We look for the share of Nb replaced by Ta at which the lattice parameter a of NbN (NiAs type) reaches 2.9565 Å within 0.0010 Å, and answer this with r2SCAN calculations in the unnamed plane-wave code. Calculations are possible at 0, 12.5, 62.5, 87.5 and 100 % and at no intermediate or further settings.

The search begins at 12.5 %, where the result is 2.9676 Å.

The value is too high. With only one run we cannot tell the direction, so we try 62.5 % as well and obtain 2.9564 Å.

This lies within the tolerance of the target, so the search ends.

For exactly 2.9565 Å, interpolation between the runs suggests about 62.1 %.